### The volume per atom of SiGe5N8 (I-4) as a function of biaxial strain in the (001) plane

We ask at which biaxial strain in the (001) plane the volume per atom of SiGe5N8 (I-4) reaches 11.15 Å³, within 0.02 Å³, and answer with PBEsol calculations in the unnamed plane-wave code. Runs are available at -1, 0, +1 and +2 % and at no other setting.

The search begins at 0 %, which gives 11.00 Å³. The value so far is too low. Since stretching a crystal usually gives it more volume, the search moves to +2 %, which gives 11.19 Å³. Because 0 % and +2 % give values on either side of the target, we calculate at +1 %, between them. It gives 11.10 Å³. Between +1 % and +2 %, two adjacent settings, the result passes through 11.15 Å³. Neither setting comes within the tolerance, and the search ends here. +2 % lies closest with 11.19 Å³. A straight line through both results meets the target at about +1.6 %.